This search covers 11 films with (11-20) faces and looks for a work function of 4.19 eV within 0.04 eV, using LDA as implemented in GPAW for one candidate after another.

The table below lists the mean nearest-neighbour distance of each candidate, taken from earlier calculations.

```
candidate       crystal structure    film  mean nearest-neighbour distance (Å)
AuSn(11-20)             NiAs type   8.6 Å                                 2.77
Al3CoAu(11-20)               P3m1   6.1 Å                                 2.42
AlP(11-20)              NiAs type   5.4 Å                                 2.38
BaSi2(11-20)               P6/mmm  10.2 Å                                 2.70
Si2Ge5C(11-20)               P3m1   5.6 Å                                 2.21
TaN(11-20)                WC type   7.3 Å                                 2.12
VBC(11-20)                  P-6m2   5.5 Å                                 1.78
ZnCu(11-20)                  R-3m   6.5 Å                                 2.47
TlPb(11-20)                  R-3m   5.1 Å                                 3.28
PtTe2(11-20)            CdI2 type   4.1 Å                                 2.52
GaInSb2(11-20)                R3m   6.6 Å                                 2.66
```

Earlier results for films with (11-20) faces show that those with a larger mean nearest-neighbour distance mostly have a smaller work function. We use this to guide the choice among the candidates.

Our first calculation is for TaN(11-20): 4.64 eV.

That is too high, so next we take a crystal with a larger mean nearest-neighbour distance: Al3CoAu(11-20), whose mean nearest-neighbour distance is 2.42 Å. It gives 4.84 eV.

This goes against our rule of thumb: Al3CoAu(11-20) took us away from the target. So the mean nearest-neighbour distance is only a rough guide, and the search goes on. To bring the value down we choose a larger mean nearest-neighbour distance: AuSn(11-20) has 2.77 Å and gives 4.69 eV.

The result is above the target. We move to a larger mean nearest-neighbour distance and pick TlPb(11-20) (3.28 Å), which gives 4.18 eV.

That meets the target of 4.19 eV within the tolerance, and the search stops here.